## Finding a crystal with a given density among crystals of space group P4/mmm that contain oxygen

The aim is to identify, among 11 crystals of space group P4/mmm that contain oxygen, one with a density of 5.54 g/cm³ (within 0.10 g/cm³), calculating candidates one after another with MACE-MPA-0 in MACE 0.3.16. The table that follows gives the mean atomic mass of each candidate, known in advance.

| candidate | mean atomic mass (u) |
|---|---|
| LaYSc2O6 | 41.4 |
| NbRu2PbO6 | 59.8 |
| Na2SeO | 35.2 |
| Cs2TaNbO6 | 63.6 |
| NbSnPb2O6 | 72.2 |
| Mg2Cd2SO3 | 44.2 |
| KLaTiRuO6 | 42.3 |
| LuYTi2O6 | 45.6 |
| Mg2CdSnO4 | 43.0 |
| Ba2ScTaO6 | 59.7 |
| Ba2SnPbO6 | 69.7 |

The choice of candidates was guided by earlier results for crystals of space group P4/mmm that contain oxygen, in which those with a higher mean atomic mass mostly show a higher density. To begin, Ba2SnPbO6 is taken, giving a density of 7.44 g/cm³. Too high. A crystal with a lower mean atomic mass is chosen, Ba2ScTaO6 (59.7 u), and gives 6.83 g/cm³. A linear estimate from the last two results places the target near a mean atomic mass of 38.6 u, so LaYSc2O6, at 41.4 u the closest among those left, is calculated next. It yields 5.19 g/cm³. A straight line through the last two results puts the target at a mean atomic mass of about 45.3 u. Of the remaining candidates, LuYTi2O6 comes nearest (45.6 u) and gives 6.49 g/cm³. The linear estimate based on the last two results is a mean atomic mass of about 42.5 u. Of the candidates not yet calculated, KLaTiRuO6 (42.3 u) lies nearest and yields 5.63 g/cm³. Because this result lies within the tolerance, this crystal is the one sought, identified after five runs.